For GaInAsP (Cm), we look for the biaxial strain in the (010) plane that brings the mean nearest-neighbour distance to 2.400 Å, allowing a deviation of 0.002 Å, and we do so by running PBEsol calculations in VASP. Here the choice is limited: a run can be performed at -3, -2, -1 and 0 %, and at no other setting.

The first run, at 0 %, gives 2.439 Å. We know that stretching a crystal usually moves its atoms apart. With the current value too high, this points us toward −1 %, and the run there gives 2.426 Å. The straight line through the two most recent runs crosses the target at about −3.0 %. Taking the closest available setting, −3 %, we find 2.400 Å. Since this is within the tolerance of the target, the search ends at this point.